### Tuning the band gap of MoS2 (R3m) by biaxial strain in the (0001) plane

Target: band gap of MoS2 (R3m) equal to 0.789 eV, within 0.007 eV. The biaxial strain in the (0001) plane needed is found from PBE+D3(BJ) calculations in VASP. No settings other than -1.5, -0.75, 0, +0.75 and +1.5 % can be run.

The first run is made at 0 %. Result: 0.772 eV. Too low, but one run does not show which way to go. At −0.75 %, 0.793 eV is obtained. The value is within the tolerance, and the search was stopped here, after two runs.